# Finding the share of Ti replaced by Hf that gives Ba2SrTi3O9 (Cmmm) a target band gap

At which share of Ti replaced by Hf does the band gap of Ba2SrTi3O9 (Cmmm) reach 3.6 eV, within 0.1 eV? Answered by HSEsol calculations in VASP 6.6.1. Geometries come from an earlier relaxation with r2SCAN. Choice of setting is restricted to 0, 33.3, 66.7 and 100 %.

Start at 0 %, giving 3.2 eV. Value too low at the extreme setting of the first run. That leaves settings on one side only. Next: 66.7 %, giving 4.0 eV.

The last two points, joined by a straight line, give about 33 %. Closest available is 33.3 %, giving 3.6 eV. This is within tolerance, and the search ends after three runs.

The runs described above are listed below in the order they were made.

```
share replaced (%)  band gap (eV)
0                             3.2
66.7                          4.0
33.3                          3.6
```